The goal is a volume per atom of 13.17 Å³ for NiPtSi2 (Pmn2_1), within 0.04 Å³. We vary the pressure and calculate each setting with PET-OMat-S in UPET 0.3.1. Only 0, 3, 6, 9 and 12 GPa are available as settings for the runs.

Our first run uses 0 GPa and returns 13.82 Å³. So far the result is too high. We know that pressure lowers the volume per atom, so the next run uses 3 GPa and gives 13.59 Å³.

A straight line through the last two runs reaches the target at about 8.5 GPa. The nearest available setting is 9 GPa, which gives 13.19 Å³. With this result inside the tolerance, the search is complete.